## Finding the biaxial strain in the (0001) plane at which Si2C3 (R3m) reaches a target minimum direct gap

We look for the biaxial strain in the (0001) plane at which Si2C3 (R3m) has a minimum direct gap of 1.70 eV. A difference of 0.01 eV is allowed. The runs use PBE in CP2K. The atomic positions and cells had been relaxed with PBEsol before these runs. The available settings are 0, +0.5, +1 and +1.5 %. Runs at any other setting are not possible.

We begin with 0 % and obtain 1.90 eV.

We started at an extreme setting. The value there is too high. This leaves settings on one side only. Next comes +0.5 %, with a result of 1.80 eV.

A straight line through the last two runs reaches the target at about +1.00 %. The nearest available setting is +1 %. It gives 1.70 eV.

The result lies within the tolerance of the target value. We stop.